# Finding the biaxial strain in the (001) plane that gives Mg2GeSnN4 (Pc) its wanted mean nearest-neighbour distance

At which biaxial strain in the (001) plane does the mean nearest-neighbour distance of Mg2GeSnN4 (Pc) reach 1.983 Å, within 0.001 Å? Calculations with MACE-MPA-0 in MACE 0.3.16 answer this. The available runs use -1, 0, +1 and +2 %, and nothing lies in between.

The first run, at 0 %, gives 1.990 Å. The current result is too high. Since stretching a crystal usually moves its atoms apart, the next run moves to −1 %, which gives 1.983 Å. The search ends here, since the result matches 1.983 Å within the tolerance.